# Which of the crystals that contain manganese has the wanted volume per atom

Calculations with PBE+U in VASP 6.6.1 are used to search 8 crystals that contain manganese. The target is a volume per atom of 11.5 Å³, with a tolerance of 0.1 Å³. One candidate is calculated at a time. The table gives the mean atomic mass of each candidate. These values are known in advance.

\begin{tabular}{lr}
\hline
candidate & mean atomic mass (u) \\
\hline
Li3MnO3 (P4\_2/mnm) & 17.7 \\
Na2Mn5Si4O14 (P1) & 26.3 \\
V3MnFeO10 (C2/m) & 28.2 \\
NbMnBi3O9 (P2\_1) & 65.6 \\
Mn2CrO4 (Cc) & 32.3 \\
Li4Mn5Fe3O16 (Cm) & 25.9 \\
Ba2MnCoO5 (Ima2) & 52.1 \\
CaErMn2O5 (Pmc2\_1) & 44.1 \\
\hline
\end{tabular}

For crystals that contain manganese, earlier results indicate that the mean atomic mass and the volume per atom tend to rise together. This informs which candidate to try.

The starting candidate is Li4Mn5Fe3O16. The value obtained is 10.2 Å³.

Too low. We move to a higher mean atomic mass and select CaErMn2O5, with 44.1 u. There the value is 13.2 Å³.

The last two results define a straight line. It reaches the target at a mean atomic mass of about 33.8 u. Among those left, Mn2CrO4 is closest, at 32.3 u, and gives 11.5 Å³.

This crystal meets the requirement, and the search ends.